Density of Ca3Ga (Fm-3m) as a function of pressure

The goal is the pressure at which Ca3Ga (Fm-3m) has a density of 2.982 g/cm³, to within 0.020 g/cm³. Runs use r2SCAN+D4 in VASP. Settings available for runs: 0, 2, 4 and 6 GPa. Intermediate values are not covered.

The search begins at 0 GPa, with a result of 2.630 g/cm³.
The current result is too low, and pressure raises the density. The search therefore moves to 4 GPa and obtains 2.976 g/cm³.
That is close enough to the target of 2.982 g/cm³, and no further runs are needed.